Progress report: searching crystals of space group Cm for a chosen effective electron mass

Which of the 10 crystals of space group Cm reaches an effective electron mass of 0.154 mₑ, within 0.030 mₑ? We answer this by calculating candidates one at a time with PBE in Quantum ESPRESSO. The table below lists the band gap of each candidate, taken from earlier calculations.

| candidate | band gap (eV) |
|---|---|
| ScGaO3 | 2.780 |
| YAlGaN3 | 2.431 |
| Ca4B3SbO10 | 2.921 |
| YAlIn2N4 | 0.667 |
| Zn6CdHgSe8 | 0.400 |
| Y2SiGeO7 | 4.436 |
| Sc3AlInN5 | 1.291 |
| Ga8As7P | 0.309 |
| CdSnO3 | 0.360 |
| Al3BN4 | 3.794 |

Among crystals of space group Cm, a larger band gap has mostly gone together with a larger effective electron mass in earlier results. That trend helps decide which candidate to try next.

We started with CdSnO3, which gives 0.116 mₑ.

Too low. We therefore moved to a larger band gap and took YAlIn2N4, with 0.667 eV. It yields 0.144 mₑ.

That matches the target of 0.154 mₑ within the tolerance, and the search ends after two runs.